**Finding a crystal with a set gap between filled and empty levels among nitrogen-doped crystals**

This search runs through 15 nitrogen-doped crystals one by one. It stops at a gap between filled and empty levels of 0.64 eV, within 0.03 eV. All calculations use PBEsol in the unnamed code.

Earlier calculations give the change in volume per atom of each candidate:

| candidate | crystal structure | defect | change in volume (%) |
|---|---|---|---|
| RbCOF3 | P2_1/c | N-doped, cell of 24 atoms | 1.425 |
| Ca2PtO4 | Pbam | N-doped, cell of 28 atoms | 0.110 |
| ThO2 | I4/mmm | N-doped, −2% biaxial strain in the (001) plane, cell of 24 atoms | 0.416 |
| Sn3Te2Se | P-3m1 | N-doped, cell of 24 atoms | -1.782 |
| CdSO4 | Pmn2_1 | N-doped, cell of 24 atoms | 0.290 |
| Mg4ZnO5 | Immm | N-doped, cell of 50 atoms | 0.304 |
| Al2AsP | P3m1 | N-doped, cell of 48 atoms | -2.574 |
| WMoO6 | P4cc | N-doped, cell of 32 atoms | 0.521 |
| NaInRe2O8 | I-4 | N-doped, cell of 24 atoms | -13.286 |
| Na2GaCoO4 | C2/m | N-doped, cell of 32 atoms | 0.460 |
| Cu2GeSe2S | Cmc2_1 | N-doped, cell of 36 atoms | -3.049 |
| Cd5SeS4 | R3m | N-doped, cell of 30 atoms | -3.129 |
| La2MgHfO6 | P2_1/c | N-doped, cell of 40 atoms | 0.388 |
| Zr3GeO8 | Cmmm | N-doped, cell of 24 atoms | 0.966 |
| ZrO2 | Pca2_1 | N-doped, cell of 24 atoms | 0.681 |

Earlier results cover nitrogen-doped crystals. In these, the gap between filled and empty levels is mostly larger where the change in volume per atom is larger. The search uses this as a guide.

The search starts with N-doped Mg4ZnO5. The result is 0.06 eV. The result is too low. Next is N-doped RbCOF3, with a larger change in volume per atom (1.425 %). It gives 0.63 eV. This crystal fits the requirement. No further candidates are needed.